The question addressed is which of 11 crystals of three elements has a transverse speed of sound of 3.5 km/s, within 0.1 km/s. The transverse speed of sound is calculated one candidate at a time with MACE-MPA-0 in MACE 0.3.16.

Values of mean nearest-neighbour distance from earlier calculations are given below for each candidate.

```
candidate  structure  mean nearest-neighbour distance (Å)
Mg6Se5S         C2/m                               2.6973
PrPd2Sb2      I4/mmm                               2.8242
Mn3Zn2Au        Cmmm                               2.6848
VGaO3            R3c                               1.9510
Si3Ge3N8          R3                               1.7785
TiTaAl2         Pmmm                               2.7855
Mg3Cu4O7         R3m                               1.9723
Mo2AsP         P-6m2                               2.4610
CoCuTe4       P2_1/c                               2.6056
GdAl3Ni         I4mm                               2.4865
CoIrSi2         P2_1                               2.3555
```

The selection is guided by a trend seen in earlier results for crystals of three elements: where the mean nearest-neighbour distance is larger, the transverse speed of sound is mostly lower.

A first calculation was made for Mg6Se5S, giving 3.3 km/s.

Since the result was too low, CoCuTe4 was chosen next for its smaller mean nearest-neighbour distance of 2.6056 Å. A value of 2.2 km/s was obtained.

The result for CoCuTe4 moved away from the target, against the rule of thumb, so the mean nearest-neighbour distance is evidently not all that counts. The search was continued. To bring the result up, a candidate with a smaller mean nearest-neighbour distance is needed. The next calculation is for Mg3Cu4O7, with a mean nearest-neighbour distance of 1.9723 Å, and gives 2.4 km/s.

The value is too low. The search moves to a smaller mean nearest-neighbour distance. For Si3Ge3N8, with 1.7785 Å, the result is 5.1 km/s.

A linear estimate from the last two results places the target near a mean nearest-neighbour distance of 1.8933 Å. The closest remaining candidate is VGaO3, at 1.9510 Å, for which 3.5 km/s was obtained.

The result matches the target, 3.5 km/s, and this crystal is accepted. The search is completed after five runs.